### The density of states near the Fermi level of crystals that contain bromine: a screening study

Among 9 crystals that contain bromine, a crystal with a density of states near the Fermi level of 0.44 states/eV per atom, within 0.02 states/eV per atom, is sought. Each candidate is calculated in turn with PBE using FLEUR MaX-R8.1. The crystal structures had been relaxed beforehand with LDA. The mean atomic mass of each candidate is already known and is listed below.

```
candidate	structure	mean atomic mass (u)
Mg2PbSbBr3	P4/mmm	88.2
Mg2PbPBr3	P4/mmm	75.2
VCu2BrN2	P-6m2	47.7
Mg2PbBiBr3	P4/mmm	100.6
Mg2PbAsBr3	P4/mmm	81.5
NbCu2BrN2	P-6m2	54.7
WBrO2	P4/mmm	73.9
TaCu2BrN2	P-6m2	69.3
Au2BrCl	R-3m	127.3
```

As a guide, earlier data on crystals that contain bromine show that the density of states near the Fermi level is mostly lower for those whose mean atomic mass is higher.

Candidate 1 is Au2BrCl, and the result is 0.32 states/eV per atom. Since the value falls short of the target, a crystal with a lower mean atomic mass is chosen next. This is Mg2PbBiBr3, at 100.6 u, which gives 0.14 states/eV per atom. Against the rule of thumb, Mg2PbBiBr3 moved the result away from the target. The mean atomic mass is therefore not the only factor, and the search goes on. With the result too low, the search turns to a lower mean atomic mass. WBrO2, with 73.9 u, gives 0.45 states/eV per atom. This lies inside the tolerance, which identifies this crystal as the one sought.